At which biaxial strain in the (100) plane does the in-plane stress of BiSBr (Pnma) come to -0.901 GPa within 0.200 GPa? This was determined from a series of PBE+D3(BJ) calculations performed with VASP. Runs are available at -3, -1.5, +1.5 and +3 % and at no other settings.

The initial setting of -3 % results in -2.174 GPa.

Because more stretching needs more tensile stress, a result that is too low points towards -1.5 %. The calculation at that setting gives -0.971 GPa.

With the target of -0.901 GPa now matched within the tolerance, the search ends after two runs.